The Poisson's ratio of Cs2AgBiBr6 (Fm-3m) depends on the pressure. The setting at which it reaches 0.3520, within 0.0010, is located here by calculations with PBEsol in VASP 6.6.1. Calculations can be performed only at the following settings: 0, 1, 2 and 4 GPa.

The search begins at 0 GPa, where the value obtained is 0.3404. A value that is too low at the extreme setting used first confines the search to one side. Accordingly, the next run is made at 1 GPa and gives 0.3456. Drawing a straight line through the two most recent results, one expects the target at roughly 2.2 GPa. At 2 GPa, the nearest setting to this, the value is 0.3516. The deviation from the target is within the tolerance, and the search ends here.